### Matching a required formation energy within crystals of space group P4/mmm

I ask which of 12 crystals of space group P4/mmm has a formation energy of -2.72 eV/atom, within 0.10 eV/atom, and calculate the formation energy for one candidate at a time with r2SCAN in VASP 6.6.1.

The mean nearest-neighbour distance of each candidate is known from earlier calculations and is listed below.

| candidate | mean nearest-neighbour distance (Å) |
|---|---|
| LiSbS2 | 2.628 |
| ZrTi3Nb2N6 | 2.120 |
| Sr2SiGeO6 | 1.995 |
| Cs2AlTlCl6 | 2.763 |
| NaCu4Se3 | 2.539 |
| Ba2ZrHfO6 | 2.259 |
| Zr3GeO8 | 2.166 |
| Al2SbAs | 2.752 |
| Fe2CoNi4Pd | 2.503 |
| AuBi3 | 2.881 |
| CdPtTeSe | 2.791 |
| RbScHf2O6 | 2.117 |

In earlier results for crystals of space group P4/mmm, crystals with a larger mean nearest-neighbour distance mostly had a higher formation energy. I rely on this when picking the next candidate.

1. For Cs2AlTlCl6, the first candidate, the result is -1.68 eV/atom.
2. To bring the value down I take NaCu4Se3, whose mean nearest-neighbour distance of 2.539 Å is smaller. It yields -0.39 eV/atom.
3. This goes against the rule: NaCu4Se3 lies further from the target than before. So mean nearest-neighbour distance alone does not settle the matter, and I continue. Since the result lies above the target, I choose a candidate with a smaller mean nearest-neighbour distance. It is Sr2SiGeO6 (1.995 Å), and the result is -2.75 eV/atom.

So this is the crystal the search was meant to find.